**Finding the biaxial strain in the (001) plane that gives YScSi2O7 (C2) a target mean nearest-neighbour distance**

The task is to find the biaxial strain in the (001) plane at which the mean nearest-neighbour distance of YScSi2O7 (C2) reaches 1.7334 Å, within 0.0007 Å. Each run is a PBE calculation in VASP 6.6.1. The workflow accepts -2, -1, 0, +1 and +2 % as settings and no others.

Starting at 0 %, the run returns 1.7406 Å. -2 % is chosen next because the value is too high and stretching a crystal usually moves its atoms apart. The calculation returns 1.7335 Å. With this result inside the tolerance, the workflow finishes after two runs.